Adjusting pressure to reach a chosen mean nearest-neighbour distance in PtS (P4_2/mmc)

Aim of this series: the pressure giving PtS (P4_2/mmc) a mean nearest-neighbour distance of 2.306 Å within 0.002 Å, found from runs with PBEsol in Quantum ESPRESSO. Runs were possible only at 0, 2.5, 5, 7.5 and 10 GPa.

A first calculation at 7.5 GPa gave 2.274 Å. So far the result was too low. It is known that pressure usually brings the atoms closer together. On that basis 2.5 GPa was chosen next. It gave 2.293 Å. A straight line through the last two runs reached the target at about −0.9 GPa. The nearest available setting was 0 GPa, which gave 2.305 Å. The result lay within the tolerance, so the search stopped there.